To determine at which share of Na replaced by Li the mean nearest-neighbour distance of NaNO2 (Imm2) comes to 1.557 Å (within 0.003 Å), we performed a series of PBE calculations with VASP. Runs can be carried out only at 0, 33.3, 66.7 and 100 %, with no intermediate settings.

We began at 66.7 %, which yields 1.524 Å. As the value falls short of the target and one run alone gives no indication of direction, we tried 33.3 % next and obtained 1.558 Å. This agrees with the target of 1.557 Å within the tolerance, and the search therefore ends here. An exact value of 1.557 Å would correspond, by interpolation, to about 34.3 %.